For ZrHf3Se3S5 (Cm), the question is at which biaxial strain in the (100) plane the minimum direct gap reaches 1.02 eV, within 0.01 eV. Calculations with r2SCAN+D3(BJ) in the unnamed plane-wave code answer it one run at a time. Only the following settings can be computed: -1, -0.5, 0, +0.5 and +1 %.

We begin at 0 %, which gives 0.95 eV. The value is below the target, but from one run we cannot yet tell which way the setting should change. A second run at -1 % gives 0.80 eV. Following a straight line through the latest two runs leads to roughly +0.47 %. At +0.5 %, the closest setting, the value is 1.02 eV. With this, the target of 1.02 eV is met within the tolerance, and no further runs are needed.

Taken together, the runs described above look like this, listed in the order they were performed.

```
strain (%),minimum direct gap (eV)
0,0.95
-1,0.80
0.5,1.02
```